## Selecting crystals that contain silicon by Debye temperature

The target is a Debye temperature of 1061 K, within 20 K, among 16 crystals that contain silicon. Each candidate is calculated in turn with r2SCAN, using the unnamed code.

Each candidate's volume per atom, taken from earlier calculations, is shown in the following table.

| candidate | structure | volume per atom (Å³) |
|---|---|---|
| FeSi2 | P4/mmm | 12.225 |
| HfPtRuSi2 | I-4m2 | 15.377 |
| SiPbC2 | P3m1 | 14.067 |
| TaNiSi | half-Heusler | 14.867 |
| WSiGe | I4mm | 14.225 |
| SiGe2Sn | P-4m2 | 24.771 |
| Ni3PtSi4 | Pm | 12.725 |
| HfNiRuSi2 | I-4m2 | 14.252 |
| Si13C | R3 | 18.364 |
| ZnCd2Co6Si3 | Cmmm | 11.870 |
| Ti3SiN2 | Amm2 | 13.640 |
| ZnCo2Si | P4/mmm | 10.810 |
| MgZnSi2O6 | R3 | 8.866 |
| RuSiGe | P4/nmm | 15.137 |
| Si3GeO8 | P2/m | 8.158 |
| Si3Sn5 | P-43m | 29.114 |

In earlier results for crystals that contain silicon, crystals whose volume per atom is larger mostly had a lower Debye temperature. The search follows this rule within the family.

The first candidate is Ti3SiN2, with a Debye temperature of 410 K. With the result too low, Si3GeO8 is chosen for its smaller volume per atom of 8.158 Å³. It returns 1060 K. That value meets the target of 1061 K, so this crystal is the one looked for.